For HfTiN2 (Pmmn), the aim is to find the biaxial strain in the (001) plane at which the in-plane stress comes to 8.32 GPa within 0.80 GPa. Calculations with PBE, carried out in VASP 6.6.1, settle the matter. Only the settings -1.5, -0.75, +0.75 and +1.5 % are open to calculation, which means that the value in question has to be located within this fixed set.

At −0.75 %, the starting point, the result is −4.30 GPa. It is known that more stretching needs more tensile stress. With the current value too low, this fixes the side on which the search must continue, and the run with +0.75 % returned 4.02 GPa. Drawing a straight line through the last two points, one expects the target near +1.53 %. The run at +1.5 %, the nearest setting to this, yields 7.77 GPa. That is close enough to 8.32 GPa, so no further run is needed.